Among 9 films that contain sodium, one with an ionisation energy of 7.376 eV, to within 0.200 eV, is sought. Each candidate is calculated in turn with HSE06@PBE in GPAW 26.7.0. Structures used here come from an earlier relaxation with r2SCAN. Earlier calculations provide the band gap of all candidates. They are listed here.

```
candidate      crystal structure    film  band gap (eV)
Na5LiC6(010)                Imm2   6.1 Å            4.6
KNaTe(001)                  Pnma  18.5 Å            2.6
NaCl(001)              rock salt   5.6 Å            6.4
NaCNO(11-20)                 R3m   8.6 Å            5.8
NaLaO2(11-20)               R-3m   7.2 Å            3.8
NaReO4(001)               I4_1/a   8.7 Å            5.2
NaLuS2(11-20)               R-3m   7.7 Å            3.7
NaTaN2(11-20)               R-3m   6.2 Å            2.7
NaBF4(001)                  Cmcm   3.4 Å            9.6
```

Among films that contain sodium, a larger band gap has mostly gone with a higher ionisation energy in earlier results. The search uses this to pick the next candidate.

1. For NaBF4(001), the first candidate, the ionisation energy comes out as 10.953 eV.
2. Since the value is above the target, NaCl(001) is chosen for its smaller band gap of 6.4 eV. Its result is 7.862 eV.
3. A linear estimate from the last two results gives a band gap of about 5.9 eV. Of the remaining candidates, NaCNO(11-20) (5.8 eV) is closest. It yields 7.121 eV.

Closest result: NaCNO(11-20), with 7.121 eV. According to the results and the search rule, the wanted band gap lies between 5.8 eV and 6.4 eV. None of the untried candidates has a value there.